We searched for the biaxial strain in the (001) plane that brought the mean nearest-neighbour distance of Hf6C5 (C2/m) to 2.2395 Å, within 0.0007 Å, using PBEsol calculations performed with VASP 6.6.1. The grid of settings comprised 0, +0.8, +1.6 and +2.4 % only.

The initial setting was 0 %, giving 2.2302 Å. The value obtained so far was too low. Since stretching a crystal usually moves its atoms apart, the next run used +1.6 %, which gave 2.2395 Å. This was within the tolerance, and the search ended.